Finding the biaxial strain in the (001) plane at which CaLi2GeO4 (I-42m) has the desired density

This search concerns CaLi2GeO4 (I-42m): which biaxial strain in the (001) plane brings its density to 3.54 g/cm³, within 0.01 g/cm³? Each run is a calculation with PBEsol in VASP. Calculations are possible at 0, +1.5, +3 and +4.5 % and at no other settings.

The initial run at 0 % gives a value of 3.67 g/cm³.

It is known that stretching a crystal usually lowers its density. With the current value too high, this points to +3 % as the next setting, which gives 3.59 g/cm³.

A straight line through the last two runs reaches the target at about +4.9 %. The nearest setting available is +4.5 %, which gives 3.54 g/cm³.

This agrees with the target of 3.54 g/cm³ within the tolerance. The search stops.